CuCSN (R3m): setting the lattice parameter a through the choice of share of Cu replaced by Cd

The question is at which share of Cu replaced by Cd the lattice parameter a of CuCSN (R3m) reaches 3.9581 Å, within 0.0060 Å. I approached it with MACE-MPA-0 calculations in MACE 0.3.16. Runs are possible at 0, 6.25, 12.5 and 25 % and at no other settings.

At 6.25 %, the calculation gives 3.9282 Å.

The value is below the target. Since one point does not indicate the direction, I tried 12.5 % next, which gave 3.9574 Å. With the result inside the tolerance, the search stops at this point.